The aim is to find, among 10 crystals of three elements, a crystal whose minimum direct gap is 4.8 eV within 0.2 eV. We calculate one candidate after another, using BLYP in the unnamed code.

Each candidate comes with a known mean atomic mass, as listed below.

```
candidate  structure  mean atomic mass (u)
MgSiO3           R-3                    20
Zn3CdO4           Pm                    47
BaZrN2        P4/nmm                    64
LaAgO2      P6_3/mmc                    70
ZrHf3O8        P-42m                    63
AlPO4            I-4                    20
Hf3SnO8        P-43m                    65
Al3As2P         Imm2                    44
BPO4             I-4                    18
GaPO4            I-4                    27
```

Among crystals of three elements, a higher mean atomic mass has mostly gone together with a smaller minimum direct gap in earlier results. This helps us decide which candidate to try.

1. The first candidate is ZrHf3O8, and its minimum direct gap comes out as 4.5 eV.
2. The value is too low. Zn3CdO4 has a lower mean atomic mass, namely 47 u, so it comes next, giving 0.4 eV.
3. For Zn3CdO4 the result moved the wrong way, against the rule of thumb, which shows that the mean atomic mass does not settle everything. The search continues. To bring the result up, we choose BPO4, whose mean atomic mass is lower at 18 u. The calculation gives 7.3 eV.
4. Going by a linear estimate through the last two results, the target lies at a mean atomic mass near 29 u. Among the remaining crystals, GaPO4 is closest with 27 u, and it gives 4.7 eV.

Its value matches the target of 4.8 eV within the tolerance, so this is the crystal the search was meant to find.